Search over pressure for a target density in H6C14SN2OF2 (P-1)

We asked at which pressure the density of H6C14SN2OF2 (P-1) reaches 1.794 g/cm³, to within 0.020 g/cm³, and answered this with r2SCAN+D4 calculations in the unnamed code. Only the settings 0, 1, 2, 3 and 4 GPa are accessible in these calculations.

Starting at 0 GPa, we obtain 1.669 g/cm³. At this point the value is too low. It is known that pressure raises the density. Following this, we chose 2 GPa, which gives 1.857 g/cm³.

Fitting a straight line to the last two points gives an estimate of about 1.3 GPa. The next run is at the nearest available setting, 1 GPa, and gives 1.780 g/cm³. That result lies within the tolerance, so the search stops after three runs.